## Exercise: choosing from lanthanum-doped crystals that contain oxygen by substitution energy

The exercise asked which of 8 lanthanum-doped crystals that contain oxygen had a substitution energy of 0.381 eV, within 0.060 eV. The substitution energy was calculated with SevenNet-l3i5 in SevenNet 0.13.0, one candidate at a time. Earlier calculations had given the change in volume per atom for every candidate. These values are collected in the following table.

```
candidate  crystal structure                                                              defect  change in volume (%)
ScTaO4                  C2/c                                          La-doped, cell of 24 atoms                   5.7
GdO              zinc blende                                          La-doped, cell of 32 atoms                  −1.4
Ba4Ta2O9              P6_3/m                                          La-doped, cell of 30 atoms                  −2.9
Y2O3                    R-3c                                          La-doped, cell of 30 atoms                   1.4
HfNb3O6                  R-3                                          La-doped, cell of 40 atoms                   2.8
MgZn2O3               Cmc2_1                                          La-doped, cell of 24 atoms                   6.2
CaH2CClO3               C2/m                                          La-doped, cell of 32 atoms                   3.5
BaTiO3                   R3m  La-doped, −1% biaxial strain in the (0001) plane, cell of 35 atoms                  −1.0
```

Among lanthanum-doped crystals that contain oxygen, earlier results showed that the substitution energy was mostly higher where the change in volume per atom was larger. The search followed this trend.

The search started with La-doped Ba4Ta2O9. Its substitution energy was −1.079 eV. Since the value was below the target, the search moved to a larger change in volume per atom with La-doped HfNb3O6, at 2.8 %, which gave 0.820 eV. From the last two results, a linear estimate gave a change in volume per atom of about 1.5 %. Of those not yet calculated, La-doped Y2O3 was nearest at 1.4 %. It gave 0.342 eV. This crystal fell within the tolerance, so the search was complete after three runs.